Biaxial strain in the (001) plane needed for a chosen volume per atom in RbSr3AsSe2 (P4/mmm)

The aim here is to find the biaxial strain in the (001) plane at which RbSr3AsSe2 (P4/mmm) has a volume per atom of 36.32 Å³, give or take 0.10 Å³. Each run uses PET-OMat-S in UPET 0.3.1. The available settings are limited to -3, -2, -1 and 0 %.

The search opens with a run at 0 %. The result is 37.67 Å³.

So far the result is too high, and stretching a crystal usually gives it more volume. That points to −1 %, and the run there gives 36.99 Å³.

A straight line through the last two runs reaches the target at about −2.0 %. The nearest available setting is −2 %, which gives 36.34 Å³.

This result is within tolerance, and the search is done.